### Matching a wanted ionisation energy within films with (10-10) faces

Among 8 films with (10-10) faces, one with an ionisation energy of 6.630 eV (tolerance 0.100 eV) is sought. Each candidate is calculated separately, HSE06 in VASP.

From earlier calculations, the band gap of each candidate is known:

| candidate | crystal structure | film | band gap (eV) |
|---|---|---|---|
| GaSiO3(10-10) | P-31m | 8.1 Å | 4.570 |
| CsIBr2(10-10) | R-3m | 14.8 Å | 2.983 |
| ScGaN2(10-10) | R-3m | 4.5 Å | 0.764 |
| In2S3(10-10) | R-3c | 7.6 Å | 2.554 |
| Mg3N2(10-10) | P6_3/mmc | 12.0 Å | 1.253 |
| SiSn(10-10) | P-3m1 | 14.7 Å, H-capped | 1.219 |
| AlCuO2(10-10) | P6_3/mmc | 12.3 Å | 2.893 |
| MgZn3Cd2S6(10-10) | P31m | 11.7 Å | 3.364 |

In earlier results for films with (10-10) faces, band gap and ionisation energy mostly rise together: a larger band gap goes with a higher ionisation energy. The next candidate is chosen on that basis.

MgZn3Cd2S6(10-10) is calculated first and gives 6.851 eV. Too high. AlCuO2(10-10), whose band gap is 2.893 eV, is smaller in band gap and gives 5.519 eV. Drawing a straight line through the last two results gives about 3.286 eV for the band gap. Of those left, CsIBr2(10-10) (2.983 eV) is nearest: 6.586 eV. The result is close enough to 6.630 eV, and the search ends with this crystal.